## Matching a required formation energy within a set of crystals that contain gallium

This search looked for a crystal among 8 crystals that contain gallium whose formation energy was -0.6811 eV/atom to within 0.0300 eV/atom. Each candidate was calculated separately with PBEsol in VASP.

Values of mean atomic mass, available in advance for all candidates, are listed here.

| candidate | structure | mean atomic mass (u) |
|---|---|---|
| Ga3O4 | Fd-3m | 39.0 |
| ScGaP | P-62m | 48.6 |
| AlGa2InPN3 | Cm | 44.3 |
| NaGa2CdPd | P4/nmm | 76.3 |
| Al6GaSbN8 | Pm | 29.1 |
| GaCdCuS3 | Cm | 57.0 |
| GaSb | I-4m2 | 95.7 |
| Lu2Ga8Co | P4/mmm | 87.9 |

Among crystals that contain gallium, a higher mean atomic mass had mostly gone with a higher formation energy in earlier results, and the choice was guided by this.

The search began with NaGa2CdPd, whose formation energy came out as -0.2360 eV/atom.

To bring the value down toward the target, ScGaP was taken next for its lower mean atomic mass of 48.6 u. The result was -0.6966 eV/atom.

This crystal was within the tolerance of the target, and the search ended after two runs.